### Finding the pressure at which ZrO2 (Pca2_1) has the required shortest interatomic distance

r2SCAN calculations in the unnamed plane-wave code are used to find at which pressure the shortest interatomic distance of ZrO2 (Pca2_1) equals 2.034 Å, within 0.002 Å. The accessible settings are limited to -1, 0, 3, 7 and 30 GPa, and no intermediate values can be run.

A first run at 30 GPa yields 1.990 Å. At this stage the value is too low. Given that pressure usually brings the atoms closer together, 3 GPa is the setting to try next, and it gives 2.033 Å. With 2.033 Å, the run at 3 GPa meets the target. In total, two runs were made.